Among 10 crystals of four elements, we searched for one with a minimum direct gap of 1.891 eV, within 0.090 eV, calculating one candidate at a time with VASP 6.6.1 at the PBEsol level.

The following table collects the mean nearest-neighbour distances of the candidates, which are known from earlier calculations.

```
candidate          mean nearest-neighbour distance (Å)
MgCdTeSe (Pmm2)                                 2.6568
LiV2HO6 (R3)                                    1.6614
Al3In2As4P (Imm2)                               2.4758
BaZrAl2O6 (Imm2)                                1.9922
Mg2Zn3CdO6 (P31m)                               1.9819
Ba2Ti3PbO9 (Cmm2)                               2.0563
ZrZnCu2S4 (I-42m)                               2.3045
Al8Sb3AsP4 (R3m)                                2.4339
NbCu3Se2S2 (Cmm2)                               2.3408
Ba2SrHf3O9 (Cmmm)                               2.2318
```

Since earlier results for crystals of four elements show that a larger mean nearest-neighbour distance mostly goes with a smaller minimum direct gap, the candidates are chosen with this in mind.

1. We began with Al3In2As4P, whose minimum direct gap comes out as 1.006 eV.
2. As the result is too low, Ba2SrHf3O9 was taken next because of its smaller mean nearest-neighbour distance, 2.2318 Å, and it gives 3.769 eV.
3. On a linear estimate from the two most recent results, the target corresponds to a mean nearest-neighbour distance near 2.3976 Å. The closest remaining candidate is Al8Sb3AsP4, at 2.4339 Å. Its result is 0.487 eV.
4. On a linear estimate, the target should be met at a mean nearest-neighbour distance near 2.3474 Å. NbCu3Se2S2, with a mean nearest-neighbour distance of 2.3408 Å, is the nearest of the remaining crystals and gives 1.888 eV.

Since this lies within the tolerance, this crystal is the one that was looked for, and four runs were needed in all.